Calculations with HSE06 in VASP are used to search 10 films with (11-20) faces for an electron affinity of 3.37 eV, within 0.08 eV. One candidate is calculated at a time. Structural relaxation was carried out in advance with PBEsol, not with the method used for the values reported here.

For each candidate, the band gap is already known from previous calculations and is listed below.

| candidate | crystal structure | film | band gap (eV) |
|---|---|---|---|
| BN(11-20) | wurtzite | 5.1 Å | 5.38 |
| Hg2SeS(11-20) | P3m1 | 8.5 Å | 1.67 |
| SnPbSeS(11-20) | R3m | 6.3 Å | 0.62 |
| KCaCO3F(11-20) | P-6m2 | 12.7 Å | 5.62 |
| MgHgTeSe(11-20) | R3m | 11.1 Å | 1.72 |
| SiGe(11-20) | P3m1 | 7.9 Å, H-capped | 1.87 |
| BaHfN2(11-20) | R3m | 5.5 Å | 0.98 |
| BaTiSe3(11-20) | P3m1 | 4.5 Å | 2.55 |
| Zn7Al7Sb2P5S7(11-20) | – | 13 Å, Sb at the surface | 2.25 |
| TiSiC2(11-20) | R3m | 4.8 Å | 0.85 |

The selection relies on a trend seen in earlier results for films with (11-20) faces: those with a larger band gap mostly have a smaller electron affinity.

For MgHgTeSe(11-20), the first candidate, the calculated electron affinity is 4.11 eV. The result lies above the target, so BaTiSe3(11-20) is taken next because of its larger band gap of 2.55 eV. It gives 3.04 eV. A straight line through the last two results puts the target at a band gap of about 2.29 eV. Of the remaining candidates, Zn7Al7Sb2P5S7(11-20) comes nearest (2.25 eV), and it gives 3.74 eV. Outcome: the target of 3.37 eV was not reached. Taken together with the guiding rule, the results so far place the wanted band gap between 2.25 eV and 2.55 eV. No candidate not yet tried has a value in that interval, and the search has accordingly been stopped. The closest value obtained was 3.04 eV, for BaTiSe3(11-20).